Using rigid-ion Morse in LAMMPS 22 Jul 2025, I searched for the biaxial strain in the (110) plane at which Ba2ZrTiO6 (P4/mmm) has a strain normal to the plane of 1.493 %, to within 0.300 %. The available runs cover -3, -1.5, +1.5 and +3 % and nothing in between.

My first calculation is at +1.5 %. It gives −1.183 %. With the value too low, I used what is known from physics: a crystal that is stretched in a plane usually gets thinner across it. That pointed me to −1.5 %, and the run gave 1.334 %. That is close enough, so no further runs were needed.